The question here is which of 16 zinc-doped crystals has a change in volume per atom of 0.369 %, within 0.090 %. The change in volume per atom is calculated one candidate at a time with PET-OMAD-S in UPET 0.3.1.

The following table shows the distance to the site's neighbours of the candidates, which is known from earlier calculations.

| candidate | crystal structure | defect | mean distance to neighbours (Å) |
|---|---|---|---|
| Al3Ga2As5 | R3m | Zn-doped, cell of 30 atoms | 2.4408 |
| GaIn3N4 | P-43m | Zn-doped, cell of 32 atoms | 2.0480 |
| LiAlO2 | Pna2_1 | Zn-doped, cell of 32 atoms | 1.9944 |
| Sc3Ga2InN6 | Cm | Zn-doped, cell of 24 atoms | 2.2209 |
| NiIr2RuSi8 | Cmmm | Zn-doped, cell of 24 atoms | 2.4952 |
| Au5Sn | R32 | Zn-doped, cell of 24 atoms | 2.8573 |
| Al5CuWMo | P4/mmm | Zn-doped, cell of 32 atoms | 2.7800 |
| GaCuSe2 | P-4m2 | Zn-doped, cell of 32 atoms | 2.4424 |
| Al3Pd2 | P-3m1 | Zn-doped, cell of 30 atoms | 2.5794 |
| InSb | wurtzite | Zn-doped, cell of 36 atoms | 2.6410 |
| WSi2 | I4/mmm | Zn-doped, cell of 27 atoms | 2.6555 |
| GaPd5As | P4/mmm | Zn-doped, cell of 28 atoms | 2.7562 |
| AlGa5N6 | R3 | Zn-doped, cell of 24 atoms | 2.0139 |
| Ta2Ag2Te3S3 | Amm2 | Zn-doped, cell of 30 atoms | 2.4100 |
| NbAl5 | R-3c | Zn-doped, cell of 36 atoms | 2.8115 |
| Hf5Al2C3 | R-3m | Zn-doped, cell of 30 atoms | 3.1179 |

Among zinc-doped crystals, the change in volume per atom has mostly been found to decrease as the distance to the site's neighbours becomes larger in earlier results, so this helped decide which candidate to try next.

1. Zn-doped InSb is calculated first, with a result of −1.335 %.
2. The value is too low. The next choice is therefore Zn-doped GaIn3N4, which has a smaller distance to the site's neighbours of 2.0480 Å, and its result is 0.400 %.

The result is within the tolerance, which means this crystal is the answer, found after two runs.